The question is at which biaxial strain in the (001) plane the volume per atom of Ti3Co2NiSi3 (Amm2) reaches 13.058 Å³, within 0.010 Å³. I answered it with SevenNet-l3i5 calculations in SevenNet 0.13.0. Any run would have to use one of 0, +0.75, +1.5 and +2.25 %.

I started at +1.5 %. That gives 13.229 Å³. Right now the value is too high. Since stretching a crystal usually gives it more volume, I moved to +0.75 %. The value there is 13.139 Å³.

Drawing a straight line through the last two points puts the target near +0.08 %. The nearest setting I can use is 0 %. It gives 13.051 Å³. That result meets the target within the tolerance. No further runs are needed.